**Screening films that contain selenium for a chosen electron affinity**

The search covers 11 films that contain selenium, looking for an electron affinity of 3.172 eV within 0.050 eV. I calculated the electron affinity for one candidate at a time, with r2SCAN in VASP.

Here is the band gap of each candidate, taken from earlier calculations:

| candidate | crystal structure | film | band gap (eV) |
|---|---|---|---|
| MgHgTeSe(11-20) | R3m | 4.4 Å | 2.438 |
| Cd2Hg2Te3Se(11-20) | R3m | 9.3 Å | 1.244 |
| LuAgSe2(001) | P2_12_12_1 | 6.7 Å | 2.706 |
| Na2Se(110) | antifluorite | 4.8 Å | 2.648 |
| Cd5Se2S3(010) | Cm | 8.4 Å | 1.952 |
| GeSnSeS(11-20) | R3m | 4.0 Å | 1.355 |
| Sc2Ge2Te4Se(010) | Cm | 5.8 Å | 1.614 |
| Cd2SeS(10-10) | P6_3mc | 11.0 Å | 1.236 |
| ZnSe(10-10) | P6_3mc | 3.5 Å | 2.652 |
| MgPbSeS(11-20) | P-6m2 | 3.9 Å | 2.432 |
| CdSe(110) | zinc blende | 11.0 Å | 1.639 |

For films that contain selenium, earlier results suggest a trend: the band gap and the electron affinity tend to move in opposite directions, so those with a larger band gap mostly have a smaller electron affinity. This guides which one to pick.

Starting with Cd2SeS(10-10), the calculated electron affinity is 4.594 eV.

The value is too high. Going to a larger band gap leads to MgPbSeS(11-20) at 2.432 eV, which gives 3.171 eV.

That is close enough to 3.172 eV, so the search stops with this crystal.